The aim is to find the biaxial strain in the (0001) plane at which Zn2In2O5 (P6_3/mmc) has a band gap of 0.694 eV, within 0.010 eV. The runs were made with PBEsol in VASP. Runs are possible at 0, +1, +2 and +3 %, and not at any setting in between.

The first run, at +1 %, gives 0.746 eV.

The value is above the target, and a single run does not show which way to go. A second run at +2 % gives 0.720 eV.

The last two results, joined by a straight line, reach the target at about +3.0 %. A run at +3 %, the nearest setting, gives 0.656 eV.

Since the results for +2 % and +3 % bracket 0.694 eV but neither is within the tolerance, no available setting meets the target. The closest result, 0.720 eV, comes from +2 %. A linear estimate between the two puts the target at approximately +2.4 %.